Looking for the thickness of a film with (001) faces that gives Pt (fcc) the wanted mean nearest-neighbour distance

At which thickness of a film with (001) faces does the mean nearest-neighbour distance of Pt (fcc) come to 2.604 Å, give or take 0.006 Å? We answer this with EAM runs in LAMMPS. The available settings are limited to 3.9, 7.8, 11.7 and 15.6 Å, and the answer must be sought among these.

Run 1 at 7.8 Å gives 2.678 Å. Too high so far. To see which direction helps, a second run at 3.9 Å: 2.604 Å. Close enough to 2.604 Å, so we're done.